# Screening films that contain sulfur for one particular electron affinity

Which of 12 films that contain sulfur has an electron affinity of 2.976 eV, within 0.090 eV? The electron affinity is calculated with r2SCAN+rVV10 in VASP, one candidate at a time. Before these calculations, the structures had already been relaxed with PBEsol. Earlier calculations already give the band gap of each candidate. The table below lists them.

| candidate | crystal structure | film | band gap (eV) |
|---|---|---|---|
| Mg4CdS5(100) | I-4m2 | 4.0 Å | 3.4 |
| KBiS2(11-20) | R-3m | 10.2 Å | 1.4 |
| Sc2CS(11-20) | P3m1 | 5.6 Å | 1.3 |
| BaSnS2(010) | – | 12 Å, Ba at the surface | 2.1 |
| RbSO2F(001) | P2_1/m | 20.4 Å | 4.4 |
| Cd2SeS(110) | P4/mmm | 5.5 Å | 1.1 |
| Pb4Se3S(110) | P4/mmm | 15.1 Å | 0.9 |
| Mg5TeS4(100) | I-4m2 | 8.3 Å | 2.4 |
| GaCuSeS(11-20) | P3m1 | 7.7 Å | 1.0 |
| Sn2PbS3(11-20) | P-3m1 | 8.2 Å | 1.1 |
| Ge3TeSeS(010) | Cm | 4.0 Å | 1.2 |
| PbSnS2(100) | C2/m | 20.6 Å | 0.6 |

In earlier results for films that contain sulfur, those with a larger band gap mostly had a smaller electron affinity. This rule shapes which candidate comes next.

We start with Sn2PbS3(11-20). The calculation gives 3.517 eV. This is above the target. A candidate with a larger band gap should help, and BaSnS2(010) has one, at 2.1 eV. Its result is 1.779 eV. By a linear estimate, the target sits at a band gap of about 1.4 eV. The best match left is KBiS2(11-20), whose band gap is 1.4 eV. The calculation gives 3.066 eV. This crystal is the one the search was looking for.